The strain normal to the plane of LiInO2 (I4_1/amd) is to be brought to 5.024 %, within 0.400 %, by choosing the biaxial strain in the (001) plane. Each run is a MACE-MPA-0+D3(BJ) calculation in MACE. The runs are restricted to -3, -1.5, +1.5 and +3 %, and no other settings are available.

At +1.5 % the result is -1.696 %. So far the result is too low, and a crystal that is stretched in a plane usually gets thinner across it. This points to -3 %, where we obtain 4.914 %. That lies within the tolerance, and the search is complete after two runs.